Among 13 point defects in crystals that contain antimony, we search for one with a change in volume per atom of −1.7 % within 0.1 %. Candidates are computed one by one using CHGNet 0.3.0 in the chgnet package.

For each candidate, the distance to the site's neighbours from earlier calculations is shown below.

```
candidate     crystal structure                                               defect  mean distance to neighbours (Å)
Al2In2Sb2AsP               Pmm2                                             12.5% Sn                             2.72
Li2NbSbO6                    R3                           Ni-doped, cell of 40 atoms                             2.12
In4SbAs3                  P-43m                           Te-doped, cell of 32 atoms                             2.94
Al5InSb6                     Pm                           Zn-doped, cell of 24 atoms                             2.67
Al3Ga2InSb6                P3m1                           Mg-doped, cell of 36 atoms                             2.80
PtSb2                      Pa-3                                             6.25% Bi                             2.86
InSb                     Cmc2_1  12.5% Ti, +3.6% biaxial strain in the (11-20) plane                             2.65
AlInSbP                    P3m1                                               25% Mg                             2.77
Na2AgSb                    Cmcm                                             12.5% Ge                             2.63
K5Sr2Sb3                 I4/mmm                           Ba-doped, cell of 30 atoms                             3.93
GaIn7Sb8                  P-4m2                                             12.5% Ge                             2.61
In3SbP2                    P3m1                           Ge-doped, cell of 24 atoms                             2.67
AlGa4InSb6                 P3m1                           Zn-doped, cell of 36 atoms                             2.66
```

Guided by earlier results for point defects in crystals that contain antimony, in which a larger distance to the site's neighbours mostly accompanies a larger change in volume per atom, the search picks candidates accordingly.

Starting with Al2In2Sb2AsP with 12.5% Sn yields 1.8 %. A smaller distance to the site's neighbours is needed, and GaIn7Sb8 with 12.5% Ge (2.61 Å) is calculated next, returning −2.8 %. The linear estimate for distance to the site's neighbours is about 2.64 Å. Of the remaining candidates, InSb with 12.5% Ti (2.65 Å) is nearest and returns −1.8 %. With this, the crystal sought is found after three runs.